For ScIn2Cu3O6 (C2/m), the biaxial strain in the (001) plane is varied until the density is 5.863 g/cm³ within 0.009 g/cm³. Each run is a PBEsol calculation in VASP 6.6.1. The settings open to us are limited to -0.8, 0, +0.8 and +1.6 %.

A first calculation at 0 % yields 5.806 g/cm³.

Current result too low, and stretching a crystal usually lowers its density, so the search moves to -0.8 %. Result: 5.869 g/cm³.

The search ends with this run, as the result lies within the tolerance.